### Search over biaxial strain in the (001) plane for a chosen mean nearest-neighbour distance of Zn3Ga (Immm)

Target: a mean nearest-neighbour distance of 2.58 Å for Zn3Ga (Immm), within 0.01 Å. Calculations with PBE in VASP 6.6.1 search over biaxial strain in the (001) plane. Runs can be made at -1, 0, +1 and +2 % and at no other settings.

Starting at 0 % gives 2.61 Å.
So far the result is too high, and stretching a crystal usually moves its atoms apart. The search therefore moves to −1 %: 2.58 Å.
That meets the target of 2.58 Å within tolerance. The search stops here, after two runs.